To determine which of 12 films with (11-20) faces has a surface energy of 3.6 J/m² (tolerance 0.1 J/m²), successive PET-OMAD-S calculations were performed in UPET, one candidate at a time.

Earlier calculations provide the mean nearest-neighbour distance of each candidate. These are collected in the following table.

```
candidate	crystal structure	film	mean nearest-neighbour distance (Å)
LaSeF(11-20)	P6_3/mmc	8.4 Å	2.570
In2AsN(11-20)	R3m	7.7 Å	2.248
ScAl2P3(11-20)	P-6m2	7.2 Å	2.415
SiGe2Pb(11-20)	R3m	8.3 Å	2.482
Ta2C(11-20)	R-3m	7.7 Å	2.109
Sc2CuGeN4(11-20)	P-6m2	8.5 Å	1.914
Li3Ga2(11-20)	R-3m	8.7 Å	2.623
PdS(11-20)	NiAs type	5.4 Å	2.382
Li5Mg(11-20)	P-6m2	7.7 Å	2.971
SnPb4Te4Se(11-20)	R3m	4.6 Å	2.940
Y2ScInN4(11-20)	R-3m	8.5 Å	2.211
MoP(11-20)	WC type	4.8 Å	2.385
```

For films with (11-20) faces, previous calculations indicate that those with a larger mean nearest-neighbour distance mostly have a lower surface energy, and the next candidate was chosen on this basis.

We began with Li3Ga2(11-20), for which the surface energy was calculated to be 0.7 J/m². With the result below the target, the search moved to Ta2C(11-20), whose mean nearest-neighbour distance is smaller at 2.109 Å, and obtained 3.6 J/m². This crystal thus satisfies the target of 3.6 J/m² and concludes the search.